**Finding the isotropic strain that gives CdSe (wurtzite) a wanted shortest interatomic distance**

The task is to find the isotropic strain at which the shortest interatomic distance of CdSe (wurtzite) reaches 2.653 Å, within 0.004 Å. We answer it with PBE calculations in the unnamed plane-wave code. Calculations are available only at -1.01, -0.65, 0 and +2.78 %, so the answer has to be chosen from among these settings.

We begin at 0 % and obtain 2.682 Å.

The result up to now is too high. It is known that stretching the lattice lengthens the bonds, so the setting should be changed in that sense, and we therefore try -1.01 %, obtaining 2.655 Å.

This is within the tolerance, so the search ends here after two runs.